The task is to pick, from 10 bismuth-doped crystals, a crystal with a substitution energy of 4.2 eV within 0.1 eV. We calculate the substitution energy with PBEsol in VASP 6.6.1, one candidate at a time. The following table gives the distance to the site's neighbours of the candidates, as found in earlier calculations.

```
candidate   crystal structure                                                              defect  mean distance to neighbours (Å)
Cd2HgTe2Se               P3m1                                          Bi-doped, cell of 24 atoms                             2.83
BeSe                 wurtzite  Bi-doped, −3% biaxial strain in the (0001) plane, cell of 36 atoms                             2.40
Ca2Au2Pb               P4/mbm                                          Bi-doped, cell of 30 atoms                             3.48
La5Sb3               P6_3/mcm                                          Bi-doped, cell of 32 atoms                             3.39
SnS2                    I-42d                                          Bi-doped, cell of 30 atoms                             2.60
Cd2HgTe2S                P3m1                                          Bi-doped, cell of 24 atoms                             2.81
RuSb2                    Pnnm                                          Bi-doped, cell of 24 atoms                             2.91
Si6GeSn                 P-42m                                          Bi-doped, cell of 32 atoms                             2.64
Si6Ge7Sn                   R3                                          Bi-doped, cell of 42 atoms                             2.71
Sn2TeS                   R-3m                                          Bi-doped, cell of 28 atoms                             3.02
```

Since earlier results for bismuth-doped crystals show that a larger distance to the site's neighbours mostly goes with a lower substitution energy, this trend serves as a guide in the search. For Bi-doped Ca2Au2Pb, the first candidate, the result is -0.4 eV. That falls short, so a crystal with a smaller distance to the site's neighbours is next. For Bi-doped BeSe, with a distance to the site's neighbours of 2.40 Å, we find 4.1 eV. With 4.1 eV, Bi-doped BeSe reaches the target of 4.2 eV, and we stop after two runs.